This search goes through 9 crystals of three elements to find a maximum atomic spin moment of 4.204 μB, within 0.100 μB. One candidate is calculated at a time, using HISS in the unnamed code.

Earlier calculations give the mean nearest-neighbour distance for each candidate, as listed below.

```
candidate  structure  mean nearest-neighbour distance (Å)
MnAlCu2      Heusler                                2.612
V2WO6       P4_2/mnm                                1.919
VPbO2           R-3m                                2.141
FeCo2Ge      Heusler                                2.468
GdGaO3          C2/m                                2.008
NbVO4         Pmn2_1                                1.884
VSnO2           R-3m                                2.100
ZrVO4             Pc                                1.879
BaCo2O3         Cmmm                                1.993
```

For crystals of three elements, earlier results show that the maximum atomic spin moment is mostly larger where the mean nearest-neighbour distance is larger. This helps in choosing which candidate to try.

The first calculation, for ZrVO4, gives 0.834 μB. Too low. The search moves to a larger mean nearest-neighbour distance and takes FeCo2Ge (2.468 Å). Its result is 3.360 μB. Joining the last two results by a straight line suggests a mean nearest-neighbour distance of about 2.665 Å. MnAlCu2, at 2.612 Å, is the nearest remaining candidate and gives 4.414 μB. Given the rule of the search and the results of three runs, the wanted mean nearest-neighbour distance should be between 2.468 Å and 2.612 Å. No candidate that has not yet been tried has a value in that span, so the search ends without a match. The best result was 4.414 μB, for MnAlCu2.